We asked at which strain along [0001] under uniaxial stress the minimum direct gap of PbTiO3 (R3m) reaches 2.68 eV, to within 0.01 eV, and answered this with PBE calculations in Quantum ESPRESSO 7.5. The setting can take only the values -2, -1, 0, +1 and +2 %, and no other values were available for the calculations.

At 0 %, the first calculation yields 2.56 eV. This is too low, and a single run does not show in which direction to move, so a second run was made at -1 %. It gives 2.50 eV. The linear estimate based on the last two runs is about +2.0 %. At +2 %, the nearest setting available, the result is 2.68 eV. This value is close enough to the target of 2.68 eV, and no further runs are needed.